We look for the biaxial strain in its plane at which GeSnTe2 (single layer) has a minimum direct gap of 0.81 eV, within 0.01 eV, and run PBEsol calculations in GPAW to find it. We pick the answer from 0, +1, +2 and +4 %, because those are the only settings we can run.

Starting at 0 %, we obtain 0.73 eV. We begin at the edge of the range and get a value that is too low. This leaves one direction open, so we continue with +1 % and obtain 0.80 eV. That is within the tolerance, so no further runs are needed.